For SiC (wurtzite) I looked for the pressure that gives a volume per atom of 9.72 Å³, accepting a deviation of up to 0.04 Å³. The calculations were done with PET-MAD-S 1.6 in UPET. Runs are available only at 0, 5, 10, 15 and 20 GPa.

A first calculation at 10 GPa yields 9.92 Å³. It is known that pressure lowers the volume per atom. The value I have is too high, so I stepped to 20 GPa on the appropriate side and obtained 9.54 Å³.

A linear estimate from the last two points puts the target near 15.3 GPa. I ran the closest setting, 15 GPa, and got 9.72 Å³. The result is within tolerance of the target, so no further runs are needed. Total: three runs.